For ScN (rock salt), the biaxial strain in the (001) plane giving a mean nearest-neighbour distance of 2.17 Å, within 0.01 Å, is located through PBEsol calculations in Quantum ESPRESSO. Runs are possible only at -3, -2, -1 and 0 %.

Run 1 is at 0 %: 2.23 Å. The current value is too high, and stretching a crystal usually moves its atoms apart. The search therefore moves to -2 %. The result there is 2.19 Å. A straight-line estimate gives about -3.0 %. The nearest setting, -3 %, yields 2.17 Å. This is close enough to 2.17 Å. The search is complete.